### Which of the crystals of space group Pnma that contain platinum has the wanted formation energy

The task is to find, among 12 crystals of space group Pnma that contain platinum, one with a formation energy of −1.27 eV/atom within 0.04 eV/atom. Each candidate is calculated in turn with PBE in VASP.

For each candidate, earlier calculations provide the volume per atom:

```
candidate  volume per atom (Å³)
PtWSi                     14.72
PtSi                      15.37
CoPtGe3                   16.10
TiPtSi                    14.98
CrPtSi                    14.54
YPt                       22.32
PtGe                      16.91
Pt2Ge                     15.98
DyVPt2                    18.54
ZrPtSi                    16.55
HfPtSi                    16.23
NiPtSi3                   14.61
```

To choose the next candidate, use the trend seen earlier for crystals of space group Pnma that contain platinum: those with a larger volume per atom mostly have a lower formation energy.

The search begins with TiPtSi, which gives −1.01 eV/atom.

Since the value is too high, the search moves to a larger volume per atom. The choice is ZrPtSi (16.55 Å³), which gives −1.17 eV/atom.

Next comes PtGe, whose volume per atom of 16.91 Å³ is nearest to 17.53 Å³, where a straight line through the last two results reaches the target. It gives −0.48 eV/atom.

The rule of thumb fails for PtGe, whose result moved away from the target. Since volume per atom does not settle it alone, the search goes on. To bring the value down, YPt is taken next, since its volume per atom is larger (22.32 Å³). The result is −1.26 eV/atom.

Here the crystal meets the target of −1.27 eV/atom, and no further candidates need checking.